## Control of mean nearest-neighbour distance in Bi2Sb4Te6Se3 (single layer) by biaxial strain in its plane

Using UPET at the PET-OMat-S+D3(BJ) level, we search for the biaxial strain in its plane at which Bi2Sb4Te6Se3 (single layer) attains a mean nearest-neighbour distance of 2.9875 Å, to within 0.0010 Å. No settings other than 0, +1, +2 and +4 % were included in the calculations.

At +4 %, the first run returns 3.0147 Å.
The result to date is too high. It is established that stretching a crystal usually moves its atoms apart, so the search continues with +1 %, for which a value of 2.9913 Å is obtained.
Moving further in the same direction, to 0 %, is required, as the last step did not go far enough. The result is 2.9840 Å.
Neither of the neighbouring settings 0 % and +1 % reproduces 2.9875 Å within the tolerance, although their results lie on either side of it. The closest value, 2.9840 Å, is that of 0 %. A linear estimate between the two places the target at about +0.5 %.